# Determination of the pressure required for a target mean nearest-neighbour distance in GaBAs2 (R3m)

Calculations at the PET-MAD-S 1.6 level with UPET were used to find the pressure for which the mean nearest-neighbour distance of GaBAs2 (R3m) equals 2.1582 Å to within 0.0030 Å. No runs are possible at settings other than 0, 3, 6 and 12 GPa.

A value of 2.1762 Å resulted from the initial run at 0 GPa.

The value obtained so far was too high. Since pressure usually brings the atoms closer together, the search moved to 6 GPa, which gave 2.1397 Å.

From a straight line through the two most recent points, the target is expected at about 3.0 GPa. The run at 3 GPa, the nearest available setting, yielded 2.1567 Å.

This is within the tolerance, and the search was therefore ended.